Our goal: tune the strain along [110] under uniaxial stress until the mean nearest-neighbour distance of KNbO3 (P4mm) comes to 2.0909 Å, to within 0.0008 Å. Each run is an r2SCAN+D3(BJ)-ATM calculation done in the unnamed plane-wave code. The list of possible settings is short: -2.25, -1.5, -0.75 and 0 %. Nothing outside that list can be run.

We begin at −0.75 %, which gives 2.0886 Å. The result is too low. It helps to recall that stretching a crystal usually moves its atoms apart. Following that, we try 0 %, which gives 2.0924 Å. There is no setting left to try. Between −0.75 % and 0 %, which are neighbours, the result passes 2.0909 Å, but both runs fall outside the tolerance. We report 0 % as the closest, with 2.0924 Å, and note that a straight line between the two results gives about −0.30 %.